9 crystals that contain aluminium are candidates. Target band gap: 1.7 eV, within 0.1 eV. Each is calculated in turn with r2SCAN+rVV10 in VASP. Structures were relaxed beforehand with PBEsol.

Candidates and their known mean atomic mass:

```
candidate       structure  mean atomic mass (u)
AlSb          zinc blende                    74
Al3Ga4BAs4N4         P3m1                    45
Al3BAs4             P-43m                    49
ScAl2GaN4              Cm                    28
ZnAl4CdO8           F-43m                    30
ZrHf2Al              Pmm2                   119
GaAl3As4            P-3m1                    56
AlCu            CsCl type                    45
Al3AsP2              Imm2                    36
```

Earlier results for crystals that contain aluminium show that those with a higher mean atomic mass mostly have a smaller band gap. This guides the choice.

Al3Ga4BAs4N4 first: 0.0 eV.

That is too low, so the next candidate has a lower mean atomic mass: ScAl2GaN4, with 28 u. It gives 3.5 eV.

By a straight line through the last two points, the target lies near 37 u in mean atomic mass. Al3AsP2 (36 u) is nearest and gives 1.7 eV.

It is within tolerance, so this is the crystal sought.